### Target lattice parameter c for AlInAs2 (P-4m2): a scan over share of Al replaced by Ga

The aim is to find the share of Al replaced by Ga at which the lattice parameter c of AlInAs2 (P-4m2) reaches 5.9736 Å, within 0.0020 Å. Calculations with PET-OMat-S in UPET answer this. Calculations could be carried out at 0, 25, 50, 75 and 100 % and at no other settings.

We begin at 50 %. The result is 5.9854 Å. The value is too high. A single run cannot show the trend, so we also run at 25 %. That gives 5.9723 Å. The tolerance is met, and the search stops after two runs.